This section searches 14 crystals that contain silicon for a band gap of 5.449 eV, with a tolerance of 0.200 eV. The band gap is calculated for each candidate in turn, with r2SCAN+D3(BJ) in the unnamed code. For each candidate, the mean atomic mass is already known:

```
candidate,mean atomic mass (u)
NbSi2Bi (P6_3mc),90
MgHfSi2O7 (C2),34
Si2Sn (Cm),58
Zr3Si (P4_2/n),75
WSiGe (Cmmm),95
HfSiSe4 (I4_1/amd),87
ZnSiN2 (P-6m2),30
HfTiSi3Ge (C2),64
Si3GeO8 (P3m1),24
Si3SnO8 (Immm),28
Zn2SiSnO6 (R3),37
SiCO4 (P-6m2),17
Si4Se7S (P3m1),58
SiSeS (P3m1),46
```

In earlier results for crystals that contain silicon, mean atomic mass and band gap have mostly moved in opposite directions, a higher mean atomic mass going with a smaller band gap. This helps decide which candidate to try. The calculation for Si3SnO8, the first candidate, gives 4.661 eV. Since the value is too low, the search turns to a lower mean atomic mass, choosing SiCO4 (17 u). It gives 6.154 eV. By a linear estimate from the last two results, the target lies near a mean atomic mass of 22 u. The closest remaining candidate is Si3GeO8 (24 u), which gives 5.540 eV. This is the crystal the search was looking for, found after three runs.